Calculations with PBEsol, performed with VASP 6.6.1, are used to establish at which pressure the volume per atom of ZnTe (wurtzite) comes to 26.5 Å³ within 0.1 Å³. The settings open to calculation are restricted to 0, 1.5, 3 and 6 GPa.

The starting point is 0 GPa, for which 28.0 Å³ is found.

Because the current result is too high and pressure lowers the volume per atom, the search proceeds to 1.5 GPa. The value found there is 27.2 Å³.

From a straight line through the two most recent results, the target is expected at about 2.8 GPa. At 3 GPa, the closest setting available, 26.5 Å³ is obtained.

The deviation from the target of 26.5 Å³ is within the tolerance, so the search stops here, after three runs in all.

The runs described above are listed in the table below in the order in which they were carried out.

| pressure (GPa) | volume per atom (Å³) |
|---|---|
| 0 | 28.0 |
| 1.5 | 27.2 |
| 3 | 26.5 |